Search among 14 crystals that contain magnesium for an elastic constant C12 of 127 GPa within 4 GPa, calculating one candidate at a time with SevenNet-0 in SevenNet 0.13.0.

Earlier calculations give the mean nearest-neighbour distance of each candidate:

| candidate | mean nearest-neighbour distance (Å) |
|---|---|
| Mg2ZnCuO4 (P-6m2) | 2.043 |
| MgAlInO4 (R3m) | 1.963 |
| MgZnIn4O8 (F-43m) | 2.099 |
| Mg4ScAlO7 (P6_3/mmc) | 1.968 |
| Mg2HfSnO6 (R3) | 2.052 |
| MgZnS2 (P4/mmm) | 2.583 |
| Mg2Ge (antifluorite) | 2.779 |
| Mg2HgSn2S5 (I4/mmm) | 2.624 |
| Mg3P2 (P-3m1) | 2.588 |
| MgZn4CdO6 (R3) | 2.013 |
| MgZr3 (Pm-3n) | 2.915 |
| MgTaO3 (cubic perovskite) | 2.168 |
| Mg2Ti3GaO8 (R-3m) | 2.005 |
| MgBi2O6 (P-42_1m) | 2.111 |

Among crystals that contain magnesium, a larger mean nearest-neighbour distance has mostly gone with a lower elastic constant C12 in earlier results. The choice follows this.

Run 1 is Mg3P2, with elastic constant C12 at 56 GPa.

The result is too low, so MgAlInO4 follows, its mean nearest-neighbour distance smaller at 1.963 Å. Result 124 GPa.

This is the crystal sought, found after two runs.